Using PET-OMat-S+D3(BJ) in UPET, we calculate the lattice parameter a of 10 crystals of the CsCl type one at a time until one reaches 3.428 Å, within 0.030 Å.

For each candidate, the mean atomic mass is known in advance, as the following table shows.

| candidate | mean atomic mass (u) |
|---|---|
| CsBr | 106.4 |
| SrSe | 83.3 |
| RbCl | 60.5 |
| BaSe | 108.2 |
| CsF | 76.0 |
| CsI | 129.9 |
| RbBr | 82.7 |
| NaCl | 29.2 |
| CsAu | 164.9 |
| CaSe | 59.5 |

Earlier results for crystals of the CsCl type show that those with a higher mean atomic mass mostly have a larger lattice parameter a, and we use this to guide the choice of the next candidate.

1. CsI is calculated first, and its lattice parameter a is 4.568 Å.
2. That is too high, so the next candidate should have a lower mean atomic mass: NaCl, with 29.2 u, which gives 3.433 Å.

This crystal satisfies the target of 3.428 Å, which ends the search.